Matching a target minimum direct gap within a set of crystals of three elements

Which of 11 crystals of three elements has a minimum direct gap of 1.1 eV, within 0.1 eV? We calculate the minimum direct gap with MVS in VASP, one candidate at a time. These calculations start from structures relaxed with r2SCAN.

The mean atomic mass is already known for each candidate. The table lists it.

```
candidate	mean atomic mass (u)
AlInO3 (R3c)	38
CdGeN2 (I-42d)	53
LuInN2 (I4_1/amd)	79
CdHg2S3 (Imm2)	102
HfSn3O8 (C2/m)	55
MgCdS2 (I-42d)	50
LiZnN (half-Heusler)	29
In5AsP4 (Imm2)	77
TiSi3C4 (Amm2)	23
NbRhPb (half-Heusler)	134
Mg2SeS (I-42d)	40
```

We use a trend from earlier results. In crystals of three elements, the minimum direct gap is mostly smaller when the mean atomic mass is higher.

The search begins with LuInN2, which gives 2.0 eV.

Since the result is too high, we choose a crystal with a higher mean atomic mass. This is CdHg2S3, at 102 u. Its result is 1.2 eV.

This is the crystal we wanted. It took two runs.